The task is to find, among 11 crystals that contain aluminium, one with a minimum direct gap of 1.0 eV, to within 0.1 eV. Each candidate is calculated separately with PBEsol in CP2K 2026.2.

The table below lists the volume per atom of each candidate, taken from earlier calculations.

| candidate | structure | volume per atom (Å³) |
|---|---|---|
| AlCuW2O8 | C2/c | 10.370 |
| Al2InSb3 | P3m1 | 31.800 |
| AlInO3 | C2/m | 11.078 |
| ZnAl2O4 | spinel | 9.611 |
| Al2GaIn2P5 | R3m | 22.590 |
| Al2B3N5 | R3m | 7.733 |
| AlAgS2 | P3m1 | 18.017 |
| Al2O3 | C2/m | 9.536 |
| GaAl3N4 | Pm-3m | 8.703 |
| Al4SbAsP2 | Pmm2 | 23.530 |
| Sc2AlGaSe6 | R3 | 22.955 |

Within crystals that contain aluminium, the minimum direct gap has mostly been smaller where the volume per atom is larger, according to earlier results. This rule, limited to crystals that contain aluminium, steers the choice of candidates. The first candidate is Al2O3, with a minimum direct gap of 4.6 eV. Since the result lies above the target, we turn to a crystal with a larger volume per atom. This is Al2InSb3, at 31.800 Å³, and it gives 0.5 eV. That is too low, so the next candidate has a smaller volume per atom: Al4SbAsP2, with 23.530 Å³. It gives 0.6 eV. The result falls short, and the next choice is Al2GaIn2P5, whose volume per atom of 22.590 Å³ is smaller. It yields 1.0 eV. That is within the tolerance of the target, and this crystal is the one we wanted.